Among 8 crystals that contain nitrogen, a crystal with a minimum direct gap of 3.55 eV is sought, with a tolerance of 0.10 eV. Each candidate is calculated in turn, using optB88-vdW in CP2K. The crystal structures had been relaxed with PBEsol before these calculations.

The candidates and their known mean atomic masses are listed below.

| candidate | structure | mean atomic mass (u) |
|---|---|---|
| Al2GaIn3N6 | P3m1 | 46 |
| Ge3N4 | P31c | 39 |
| Si3Ge3N8 | P3 | 30 |
| YGa2InN4 | R3m | 50 |
| SiGeN2O | Cc | 29 |
| Sn3N4 | P31c | 59 |
| LaScInN3 | I4mm | 57 |
| Sc3Al2BN6 | Cm | 24 |

Earlier results for crystals that contain nitrogen point to a relation between mean atomic mass and minimum direct gap. A higher mean atomic mass mostly comes with a smaller minimum direct gap. The search is guided by this relation.

Al2GaIn3N6 is calculated first. The result is 0.40 eV.

Being below the target, this calls for a candidate with a lower mean atomic mass. SiGeN2O, at 29 u, gives 3.86 eV.

A straight line through the last two points indicates a mean atomic mass of about 31 u, and Si3Ge3N8, whose mean atomic mass of 30 u is the nearest among the rest, returns 3.52 eV.

The target was 3.55 eV, and this result lies within the tolerance. This crystal is therefore the one that was sought.